Memo: biaxial strain in the (100) plane needed to reach a target in-plane stress for HfO2 (P2_1/c)

Target: an in-plane stress of 10.3 GPa for HfO2 (P2_1/c), within 1.0 GPa. The setting varied is biaxial strain in the (100) plane, and the in-plane stress is calculated with PBE using VASP. Runs are available only at -3, -1.5, +1.5 and +3 %.

First, at -3 %: -12.9 GPa. The value so far is too low. Since more stretching needs more tensile stress, the next run moves to +1.5 %, which gives 5.7 GPa. A straight line through the last two runs reaches the target at about +2.6 %. The nearest available setting is +3 %, which gives 10.3 GPa. This lies within tolerance of the target of 10.3 GPa, and the search ends after three runs.

For reference, the runs are tabulated here in the sequence in which they were carried out.

```
strain (%)  in-plane stress (GPa)
-3                          -12.9
1.5                           5.7
3                            10.3
```